Which of these 10 crystals of space group P31m has a band gap of 0.76 eV, within 0.05 eV? To find out, I calculate the band gap for one candidate at a time with LDA in CP2K. For reference, these are the volumes per atom of the candidates, known from earlier calculations:

```
candidate,volume per atom (Å³)
AlGa5Sb6,27.86
AlGa5As6,22.22
ZnCd5S6,23.36
Si6GeC5,11.44
Si5GeSn3C9,11.90
Sc5AlN6,12.32
AlGa5N6,11.04
Al4Te2SeS,26.05
AlGa5P6,19.76
Al6As2PN3,15.19
```

Earlier results for crystals of space group P31m show that those with a larger volume per atom mostly have a smaller band gap, so I used that to guide the choice.

The first candidate was Si6GeC5, with a band gap of 1.46 eV. Too high, so the search moved to a larger volume per atom. The next candidate, AlGa5P6 with 19.76 Å³, gave 1.36 eV. The value is too high, so the next choice was Al4Te2SeS, whose volume per atom is larger at 26.05 Å³. It came out at 0.74 eV. Since that is close enough to 0.76 eV, this crystal is the one the search was meant to find, and the search ends after three runs.